**Finding a crystal with a given elastic constant C11 among crystals of space group P-62m**

Task: among 10 crystals of space group P-62m, find one whose elastic constant C11 is 371.7 GPa, within 10.0 GPa. Candidates are computed one after another. We use PET-OMat-S in UPET.

The mean nearest-neighbour distances below are taken from earlier calculations, one per candidate.

```
candidate    mean nearest-neighbour distance (Å)
NiRu2                                       2.59
RuWSi                                       2.45
Ti3Mo3SiGe2                                 2.58
ZrRuC                                       2.39
La2Zn6Sn3                                   2.78
Ba2NaLiSb2                                  3.29
Mo6Si2Ge                                    2.57
Co3W3SiGe2                                  2.40
GaAu6Si2                                    2.77
VPtSi                                       2.45
```

Earlier results for crystals of space group P-62m show a pattern. Those with a larger mean nearest-neighbour distance mostly have a lower elastic constant C11. This guides the choice.

The first candidate is VPtSi. Its elastic constant C11 comes out as 292.4 GPa. The value falls short of the target. We pick a smaller mean nearest-neighbour distance. ZrRuC has 2.39 Å and yields 403.3 GPa. Draw a straight line through the last two points. It meets the target near a mean nearest-neighbour distance of 2.41 Å. Co3W3SiGe2 is closest, at 2.40 Å, and yields 369.0 GPa. This matches the target of 371.7 GPa. The crystal sought is found after three runs.